The question is at which pressure the minimum direct gap of AlB2N3 (P6_3/mmc) reaches 1.76 eV, within 0.03 eV. I answered it with calculations using PBEsol+D3(BJ) in SIESTA 5.4.2. All calculations start from structures already relaxed with PBE+D3(BJ). The available runs are at 0, 1.5, 3 and 6 GPa, and computing at any other setting was not possible.

Starting at 0 GPa, the result is 2.34 eV. With the first run at the end of the range already too high, the search could only move one way. Running 3 GPa gave 1.99 eV. The last two results, joined by a straight line, hit the target at roughly 5.0 GPa. So next is 6 GPa, giving 1.76 eV. That is within tolerance of the target, so the search stops here.